Target: a density of 4.82 g/cm³, within 0.20 g/cm³, among 13 crystals that contain nickel. Candidates are calculated sequentially with PBE in the unnamed plane-wave code.

The mean atomic mass of each candidate is already known and is listed below.

\begin{tabular}{lrr}
\hline
candidate & structure & mean atomic mass (u) \\
\hline
CdNi3Ge4Se8 & Pm & 76 \\
TaCo4Ni3Si4 & Pm & 59 \\
MnFeCoNi & P4mm & 57 \\
MnFe2Ni5 & Pmmm & 58 \\
CoNiPdPtSi8 & R3m & 54 \\
AlNi2O4 & spinel & 30 \\
NiPtSi2 & Pmc2\_1 & 77 \\
FeCo7Ni8 & Fmmm & 59 \\
CrNiAs & P-62m & 62 \\
Ni2Pd & P-3m1 & 75 \\
TiAl2Ni & Heusler & 40 \\
Al2Ni3Cu3 & R-3m & 53 \\
Al3NiPt & P3m1 & 67 \\
\hline
\end{tabular}

Earlier results for crystals that contain nickel show that those with a higher mean atomic mass mostly have a higher density, and this guides the choice of the next candidate.

1. For the first candidate, NiPtSi2, the result is 9.34 g/cm³.
2. Since the value is too high, TiAl2Ni is tried next because of its lower mean atomic mass of 40 u. Its result is 4.69 g/cm³.

The value is close enough to 4.82 g/cm³, so this is the crystal required.